**Finding the pressure at which CaSiO3 (cubic perovskite) attains a target volume per atom**

The question here is at which pressure the volume per atom of CaSiO3 (cubic perovskite) reaches 8.505 Å³, within 0.010 Å³. I answered it with LDA calculations in ABINIT 10.8.3. I could run the calculations only at the following settings: 0, 3, 6 and 9 GPa.

I began at 0 GPa, which gave 8.793 Å³. The last result was too high, and because pressure lowers the volume per atom, the following run used 6 GPa. It returned 8.594 Å³. According to a linear estimate, the target lies at about 8.7 GPa. The run at 9 GPa, as close to this as the settings allow, gave 8.503 Å³. With this value inside the tolerance, I ended the search, having made three runs.

All of the calculations discussed above are summarised in the following table in order of execution.

| pressure (GPa) | volume per atom (Å³) |
|---|---|
| 0 | 8.793 |
| 6 | 8.594 |
| 9 | 8.503 |